The question was what biaxial strain in the (0001) plane brings the mean nearest-neighbour distance of ScGaIn2O6 (R3) to 2.069 Å, give or take 0.002 Å. I searched for the answer with PBE in VASP 6.6.1. I can't choose the setting freely. The runs can be done at -2, -1, 0, +1 and +2 % and at no other values.

My first run, at -2 %, gave 2.052 Å. The value so far was too low. Since stretching a crystal usually moves its atoms apart, I knew which side to go to, and the next run at -1 % gave 2.061 Å. A linear estimate from the two latest runs gives about -0.1 %. The nearest available setting is 0 %, and there the result was 2.070 Å. With 2.070 Å at 0 %, the target of 2.069 Å is met. Altogether that was three runs.